# Screening of crystals that contain iron by net spin moment per atom

A search was made among 12 crystals that contain iron for a net spin moment per atom of 1.352 μB, within 0.050 μB, with each candidate calculated in turn using AM05 in Quantum ESPRESSO 7.5. Before these calculations, the structures were relaxed with PBEsol.

The table below gives the density of states near the Fermi level of every candidate, as known from previous calculations.

```
candidate         structure  DOS within 0.2 eV of the Fermi level (states/eV per atom)
Fe3Pt5                   Pm                                                      0.925
FeCo                   R-3m                                                      1.154
FeNiB2                 Amm2                                                      0.471
AlFe6Ge2              P-62m                                                      0.818
GaFe3              P6_3/mmc                                                      0.644
GaFe2Ru             Heusler                                                      1.060
Fe4Te3Se              P-6m2                                                      0.972
Fe2RuPb             Heusler                                                      1.172
LaFeO3     cubic perovskite                                                      0.477
FeCo3            Cu3Au type                                                      1.294
FeRuBi2O6                R3                                                      0.579
Fe2Pd                 P-6m2                                                      1.620
```

Earlier results for crystals that contain iron showed that those with a higher density of states near the Fermi level mostly had a larger net spin moment per atom, and this guided the choice of candidates. The first candidate was LaFeO3, whose net spin moment per atom came out as 0.538 μB. As the value fell short of the target, the next candidate was Fe4Te3Se, whose density of states near the Fermi level was higher at 0.972 states/eV per atom. The result was 0.863 μB. Being too low, the result led to the choice of FeCo3, a crystal with a higher density of states near the Fermi level of 1.294 states/eV per atom, which yielded 1.727 μB. A linear estimate based on the last two results gave a density of states near the Fermi level of about 1.154 states/eV per atom. The candidate FeCo, with 1.154 states/eV per atom, was closest and resulted in 2.038 μB. Against the expected tendency, FeCo gave a value further from the target, so the density of states near the Fermi level could not account for everything. As the value exceeded the target, the next candidate was GaFe2Ru, whose density of states near the Fermi level was lower at 1.060 states/eV per atom. The result was 1.352 μB. This result identified the crystal that had been sought, after five runs.